Using PET-MAD-S 1.6 in UPET, we search for the biaxial strain in the (001) plane at which the volume per atom of Hg4TeS3 (I-42m) lies within 0.02 Å³ of 28.52 Å³. The setting cannot be varied freely here, because results can be obtained at -1.2, 0, +1.2 and +2.4 % and at no other values.

The first run, at -1.2 %, gives 28.09 Å³. At this stage the value is too low. It is known that stretching a crystal usually gives it more volume, and so the setting 0 % should bring the value closer to the target. The run gives 28.26 Å³. We are closer but not yet there, so we continue in the same direction to +1.2 %, where we find 28.40 Å³. If the last two results are joined by a straight line, the target falls at about +2.2 %. We calculate at +2.4 %, the available setting nearest to it, and get 28.52 Å³. The result is within the tolerance of the target, so we stop here, having made four runs.